Which of 16 crystals of space group Fm-3m has a volume per atom of 15.66 Å³, within 0.40 Å³? We calculate the volume per atom for one candidate at a time, using r2SCAN in the unnamed plane-wave code. We start from what is known. The following table lists the mean atomic mass of each candidate.

| candidate | mean atomic mass (u) |
|---|---|
| Ca2GaOsO6 | 43.61 |
| KNb2BiO6 | 52.99 |
| Nb6AlSnC2 | 72.72 |
| Zr3Sn | 98.10 |
| Cs2WBr6 | 103.23 |
| LiOsSn2O6 | 53.06 |
| Ni3Pd | 70.62 |
| InAg6Sn | 110.09 |
| LiInW2O6 | 58.54 |
| BaCaHf2O6 | 63.04 |
| Sr2ScRuO6 | 41.73 |
| TiCd2SiO6 | 39.68 |
| LiOsPb2O6 | 70.76 |
| LiOsGe2O6 | 43.84 |
| Sr6HfO8 | 55.48 |
| SrMnF6 | 32.07 |

Among crystals of space group Fm-3m, a higher mean atomic mass has mostly gone with a larger volume per atom in earlier results. This helps us decide which candidate to try. Our first calculation is for Zr3Sn. The volume per atom is 22.12 Å³. The value is above the target. We therefore choose Nb6AlSnC2, which has a lower mean atomic mass of 72.72 u, and obtain 16.12 Å³. A straight line through the last two results puts the target at a mean atomic mass of about 70.77 u. Of the crystals left, LiOsPb2O6 comes nearest, with 70.76 u. It gives 12.28 Å³. In all, three runs were made, and none produced the crystal we were after. The rule that steered the search, read together with these results, places the wanted mean atomic mass between 70.76 u and 72.72 u. No untried candidate has a value there. The closest was Nb6AlSnC2, at 16.12 Å³.